# Finding a target Debye temperature among crystals of three elements

This search goes through 12 crystals of three elements to find a Debye temperature of 526.0 K, within 9.0 K. We calculate the Debye temperature with MACE-MPA-0 in MACE for one crystal at a time.

For every candidate, we already know the mean atomic mass, listed here:

```json
[
  {"candidate": "Nb4VSi (P4/mcc)", "mean atomic mass (u)": 75},
  {"candidate": "Sc2AlSi2 (Immm)", "mean atomic mass (u)": 35},
  {"candidate": "Y3Zn2Au (P4/mmm)", "mean atomic mass (u)": 99},
  {"candidate": "TaSbO5 (P2/m)", "mean atomic mass (u)": 55},
  {"candidate": "NbAlO4 (I4_1/a)", "mean atomic mass (u)": 31},
  {"candidate": "SbBrO2 (P4/mmm)", "mean atomic mass (u)": 58},
  {"candidate": "SrTiO3 (R3m)", "mean atomic mass (u)": 37},
  {"candidate": "Si8Ge3C5 (I-4m2)", "mean atomic mass (u)": 31},
  {"candidate": "Ru4Si3Ge (R3)", "mean atomic mass (u)": 70},
  {"candidate": "BaHfAl4 (F-43m)", "mean atomic mass (u)": 71},
  {"candidate": "Y3In2N5 (Immm)", "mean atomic mass (u)": 57},
  {"candidate": "TaRuW (Amm2)", "mean atomic mass (u)": 155}
]
```

Earlier results for crystals of three elements guide the search. In these crystals, the Debye temperature is mostly lower when the mean atomic mass is higher.

The search starts with Y3In2N5, whose Debye temperature comes out as 510.4 K.

The result lies below the target. We therefore turn to TaSbO5, whose mean atomic mass of 55 u is lower, and obtain 521.8 K.

That matches the target of 526.0 K, and the search stops after two runs.